Which share of As replaced by Bi brings the lattice parameter a of AlAs (zinc blende) to 5.7073 Å? We accept results within 0.0040 Å. Each run is done with the unnamed code at the HSE06 level. Runs are only possible at 0, 3.7, 6.25 and 12.5 %.

Run 1 is at 6.25 % and gives 5.7215 Å.

This is too high. One run does not show which way to go, so we try 12.5 % next. It gives 5.7641 Å.

The last two runs suggest, by a straight line, a setting of about 4.2 %. The closest we can use is 3.7 %. It gives 5.7065 Å.

This matches 5.7073 Å within the tolerance. No further runs are needed.